Among 11 crystals that contain sulfur, one with a mean nearest-neighbour distance of 2.533 Å within 0.010 Å is the goal. We compute the mean nearest-neighbour distance candidate by candidate with PBE in VASP.

The known mean atomic mass of the candidates is collected in the following table.

| candidate | structure | mean atomic mass (u) |
|---|---|---|
| MgS | wurtzite | 28.18 |
| Zr2HfTiS8 | P-42m | 55.44 |
| ZnHg4S5 | R3m | 102.80 |
| Co3Sn2SeS | R3m | 75.04 |
| GeS2O6 | P2_1/c | 25.86 |
| Mn3S4 | Fd-3m | 41.86 |
| NaCrWS4 | P2/m | 55.30 |
| Mg3Al2S6 | Pnnm | 29.02 |
| LaPb2PS6 | C2/m | 77.66 |
| Cu5Se2S3 | R3m | 57.19 |
| NiPdTeS | P3m1 | 81.19 |

For crystals that contain sulfur, earlier results link a higher mean atomic mass to a larger mean nearest-neighbour distance in most cases, and the search relies on this link. First in line is Mg3Al2S6, with a calculated mean nearest-neighbour distance of 2.321 Å. To raise the result, the next candidate is NaCrWS4, whose mean atomic mass of 55.30 u is higher. It gives 2.459 Å. A straight line through the last two results puts the target at a mean atomic mass of about 69.39 u. Of the candidates left, Co3Sn2SeS comes nearest with 75.04 u, and it gives 2.329 Å. Contrary to the rule of thumb, Co3Sn2SeS takes the result further from the target. The mean atomic mass evidently does not decide everything, and we continue. To raise the result, the next candidate is NiPdTeS, whose mean atomic mass of 81.19 u is higher. It gives 2.540 Å. The search therefore ends with this crystal, after four runs.